## Determination of the share of Ge replaced by Sn that gives Si7Ge3C2 (Cm) a specified mean nearest-neighbour distance

For Si7Ge3C2 (Cm), the share of Ge replaced by Sn is sought at which the mean nearest-neighbour distance equals 2.1354 Å within a tolerance of 0.0030 Å. The mean nearest-neighbour distance is calculated with PET-OMat-S using UPET 0.3.1. Calculations are available only at 0, 33.3, 66.7 and 100 %.

Starting at 66.7 %, the calculation gives 2.1440 Å.

The value is too high, and one run alone does not indicate the direction of change. A second run at 100 % is therefore made, giving 2.1623 Å.

As the last step increased the deviation from the target, the direction is reversed. The calculation at 33.3 % yields 2.1273 Å.

No available setting meets the target. The results for the adjacent settings 33.3 % and 66.7 % bracket 2.1354 Å, yet both fall outside the tolerance. The nearest result is that of 33.3 %, namely 2.1273 Å, and a straight line between the two results reaches the target at roughly 50 %.